The task is to find, among 8 crystals that contain niobium, one whose longitudinal speed of sound equals 5.653 km/s to within 0.090 km/s. Candidates are calculated one after another with PBEsol, using the unnamed code. As a guide, the following table gives the mean atomic mass of each crystal, already known.

| candidate | mean atomic mass (u) |
|---|---|
| NbMo2 (P-3m1) | 94.9 |
| Nb2VCN2 (I4/mmm) | 46.1 |
| HfNbN (P3m1) | 95.1 |
| NbAs (I4_1md) | 83.9 |
| Nb7Ru (I4/mmm) | 93.9 |
| Zr3TiNb2N6 (C2/m) | 49.3 |
| Ta3NbN2 (P3m1) | 110.6 |
| NbWSiC (Pmm2) | 79.2 |

Previous results for crystals that contain niobium reveal that the mean atomic mass and the longitudinal speed of sound tend to move in opposite directions, those with a higher mean atomic mass mostly having a lower longitudinal speed of sound. This helps to narrow the search. The first calculation, for Nb2VCN2, yields 7.925 km/s. Since the value is too high, the next candidate should have a higher mean atomic mass. HfNbN, with 95.1 u, gives 5.869 km/s. The last result lies above the target, which points to a crystal with a higher mean atomic mass. Ta3NbN2, at 110.6 u, produces 5.685 km/s. This crystal is therefore the one sought, and the search ends here.